To find the strain along [100] under uniaxial stress that gives ScInN2 (P4/mmm) a volume per atom of 11.895 Å³ within 0.007 Å³, I ran a series of PET-MAD-S 1.6 calculations with UPET. I could run the calculations only at the following settings: -1.5, -1, -0.5 and 0 %.

I began at 0 %, which gave 11.983 Å³. It is known that stretching a crystal usually gives it more volume. Because the current value was too high, this pointed to -0.5 % as the next setting, and the run there gave 11.949 Å³. From a straight line through the previous two runs, I estimated about -1.29 %. The nearest setting available was -1.5 %, where the value came out as 11.882 Å³. Because the target lies between the results for -1.5 % and -0.5 %, the next setting was -1 %, giving 11.915 Å³. This search found no suitable setting. For the neighbouring settings -1.5 % and -1 %, the results lie on either side of 11.895 Å³, each outside the tolerance. I take -1.5 %, at 11.882 Å³, as the closest, and linear interpolation suggests about -1.30 %.

The complete sequence of runs is given below.

```
strain (%)  volume per atom (Å³)
0                         11.983
-0.5                      11.949
-1.5                      11.882
-1                        11.915
```